## Matching a target longitudinal speed of sound within crystals that contain tin

To find which of 14 crystals that contain tin has a longitudinal speed of sound of 4.866 km/s within 0.100 km/s, candidates are calculated one at a time with PET-MAD-S 1.6 in UPET.

For each candidate, the volume per atom is already known from earlier calculations:

```
candidate          volume per atom (Å³)
CsSnI2Br (Pmmm)                  43.809
Si3Ge5SnPb (P1)                  24.484
Sn6Te3Se2S (C2/m)                29.402
SiSn2Pb5 (P3m1)                  37.144
InAuPtSn (P3m1)                  21.476
Ge4Sn (Imm2)                     25.352
Cd3Sn2PbS6 (Pm)                  22.932
GeSn (Pmma)                      29.105
GeSnO4 (Cmmm)                    10.684
GeSn2S3 (P-3m1)                  23.073
GeSn3C2 (P3m1)                   19.591
Sc2SnSe4 (I-4m2)                 25.268
GeSnS2 (P4/mmm)                  22.450
Si4Ge5Sn (I-4)                   22.642
```

Among crystals that contain tin, a larger volume per atom has mostly gone with a lower longitudinal speed of sound in earlier results, and the search uses this as a guide.

The calculation for GeSn2S3, the first candidate, gives 4.509 km/s.

To bring the value up, a crystal with a smaller volume per atom is chosen: InAuPtSn, at 21.476 Å³. It gives 3.224 km/s.

The result for InAuPtSn does not follow the rule of thumb and lies further from the target. Other factors besides the volume per atom play a part, and the search goes on. To bring the value up, a crystal with a smaller volume per atom is chosen: GeSnO4, at 10.684 Å³. It gives 7.580 km/s.

A straight line through the last two results puts the target at a volume per atom of about 17.408 Å³. Among the crystals left, GeSn3C2 comes nearest, at 19.591 Å³, and gives 4.839 km/s.

That matches the target of 4.866 km/s, and the search stops with this crystal.